The aim is a lattice parameter c of 17.5992 Å for Ti3SiC2 (P6_3/mmc), with a tolerance of 0.0080 Å. The required pressure is located by a series of r2SCAN calculations in the unnamed code. The settings considered here are restricted to 0, 1.5, 3 and 6 GPa.

The first run, at 0 GPa, yields 17.6850 Å. It is known that pressure usually shortens the lattice parameters. With the current value too high, the calculation was therefore repeated at 3 GPa, which yielded 17.5989 Å. The result is therefore sufficiently close to the target of 17.5992 Å, and no further runs were needed. Interpolated between the calculated points, exactly 17.5992 Å would be obtained at approximately 2.99 GPa.